# Which crystal fits? A target band gap among crystals of space group I-42m

We search 12 crystals of space group I-42m for a band gap of 1.549 eV, within 0.200 eV. Each candidate needs its own calculation. These use r2SCAN+rVV10 in VASP. These calculations start from structures relaxed with PBE.

The table below lists the candidates with their known mean atomic mass.

| candidate | mean atomic mass (u) |
|---|---|
| MnCu2SnS4 | 53.62 |
| NaMn2InSe4 | 70.45 |
| TiCdCu2Te4 | 99.72 |
| NaMn2InS4 | 46.99 |
| NaMn2InTe4 | 94.76 |
| Zr3GeO8 | 39.52 |
| Tl2CdSnTe4 | 143.78 |
| LaYAl2O6 | 37.78 |
| KLaTi2O6 | 36.97 |
| SrCaHf2O6 | 58.07 |
| Al2GaInN4 | 36.82 |
| LaLuAl2O6 | 46.38 |

Earlier data on crystals of space group I-42m help here. In these, the band gap is mostly smaller where the mean atomic mass is higher. This tells us which candidate to try. The first candidate is TiCdCu2Te4. Its band gap comes out as 0.496 eV. We are below the target. Next is NaMn2InSe4, with a lower mean atomic mass of 70.45 u. Its result is 1.984 eV. This is too high. So we pick a crystal with a higher mean atomic mass: NaMn2InTe4, with 94.76 u. It gives 1.660 eV. The result is close enough to the target. This crystal is the answer.